The target was an ionisation energy of 5.13 eV, within 0.02 eV, among 12 films that contain antimony. Calculations used PBE in Quantum ESPRESSO, one candidate at a time.

Earlier calculations had already given the band gap for every candidate. These values are shown in the table.

```
candidate,crystal structure,film,band gap (eV)
Ga3SbAs2(11-20),P3m1,4.2 Å,1.265
In2SbAs(11-20),P3m1,4.5 Å,1.567
Al2In3Sb3As2(100),Imm2,6.7 Å,0.161
Al2GaSb3(11-20),P3m1,4.4 Å,1.291
NaSb(001),P2_1/c,5.6 Å,1.185
In5Sb3As2(100),I-4m2,6.9 Å,0.279
Al6Sb2AsP3(100),C2,18.4 Å,0.776
NaSbSeS(11-20),R3m,6.1 Å,0.733
SbAsTe2S(010),C2/m,4.0 Å,1.343
Si15Sb2N18(0001),–,"7 Å, Sb at the surface",1.491
CaZrSb2(11-20),R-3m,4.2 Å,0.866
CdSiSbN(11-20),P3m1,9.8 Å,0.676
```

The choice of candidates followed a trend seen in earlier results for films that contain antimony: where the band gap was larger, the ionisation energy was mostly higher as well.

1. For Si15Sb2N18(0001), the first candidate, the result was 5.21 eV.
2. The result lay above the target. The next candidate, SbAsTe2S(010), had a smaller band gap (1.343 eV) and gave 5.14 eV.

The search ended with SbAsTe2S(010), which gave 5.14 eV and met the target.